Our task concerns WMoS4 (P-6m2). We look for the strain along [11-20] under uniaxial stress at which its minimum direct gap is 2.80 eV, within 0.01 eV. The calculations use PBE0 and run in PySCF 2.15.1. The structures used here were not relaxed with the same method. They were relaxed beforehand with PBE+D3(BJ). Only the following settings can be chosen for a run: -2, -1, 0, +1 and +2 %.

At 0 %, the first calculation yields 2.88 eV.

We are too high. A single run cannot show the right direction. The second run, at -1 %, gives 2.93 eV.

From the last two runs, a linear estimate gives about +1.6 %. The nearest available setting is +2 %. It yields 2.76 eV.

A straight line through the two latest points crosses the target at roughly +1.3 %. So we go to +1 %, the nearest setting. This gives 2.82 eV.

We are left with two neighbouring settings, +1 % and +2 %. Their results enclose the target, 2.80 eV. Still, neither is close enough. The best we have is +1 %, which gives 2.82 eV. A linear estimate puts the target at about +1.3 %.